To find the biaxial strain in the (001) plane that gives ScAlGa2N4 (P-42m) an effective hole mass of 1.650 mₑ (within 0.006 mₑ), I ran SIESTA 5.4.2 with PBE at several settings. The structures were relaxed with PBEsol before these calculations. Keep in mind that the settings are limited to -1, -0.5, 0, +0.5 and +1 %.

At 0 %, the result was 1.633 mₑ.

That is too low. One run doesn't tell which way to go, so I ran a second one at +1 %. It gave 1.691 mₑ.

A linear estimate from the last two runs puts the target near +0.29 %. I used +0.5 %, the closest setting available. The result was 1.661 mₑ.

I could not reach 1.650 mₑ. The neighbouring settings 0 % and +0.5 % bracket it, but both results are outside the tolerance. +0.5 % is closest, with 1.661 mₑ. A straight line between them crosses the target near +0.30 %.